At which share of O replaced by Se does the volume per atom of MgO (rock salt) come to 19.17 Å³, within 0.50 Å³? I answered this with calculations using PBEsol in GPAW 26.7.0. Only 0, 25, 75 and 100 % can be used as settings.

Starting at 0 %, I obtain 9.38 Å³.

The value from the first run, taken at an end of the range, was too low. The settings left to try all lie on the same side of it. Of these, 25 % is next, with a result of 12.57 Å³.

A linear estimate from the last two points gives about 77 %, so I chose the nearest available setting, 75 %. This yields 17.99 Å³.

The change was in the right direction but too small. Going further, to 100 %, gives 20.24 Å³.

I could not find a setting within the tolerance. The target of 19.17 Å³ falls between the results for the adjacent settings 75 % and 100 %. The nearest result is that of 100 %, 20.24 Å³. Linear interpolation between the two gives an estimate of about 88 % for the target.